The aim of this series of runs is to find the biaxial strain in the (001) plane at which the volume per atom of FeNiPt2 (P4/mmm) reaches 13.340 Å³, within 0.020 Å³. Each run is an r2SCAN calculation in the unnamed code. Calculations in this data set can be run only at -1.5, -0.75, 0, +0.75 and +1.5 %, and no intermediate settings are available.

The search begins at 0 %, where the result is 13.523 Å³. The result up to here was too high. Given that stretching a crystal usually gives it more volume, the appropriate next setting was −0.75 %, and it gave 13.437 Å³. From a straight line through the previous two points, the target should lie at about −1.60 %. The run at −1.5 %, the closest setting available, returns 13.346 Å³. As this lies within the tolerance of the target, the search ended at this point.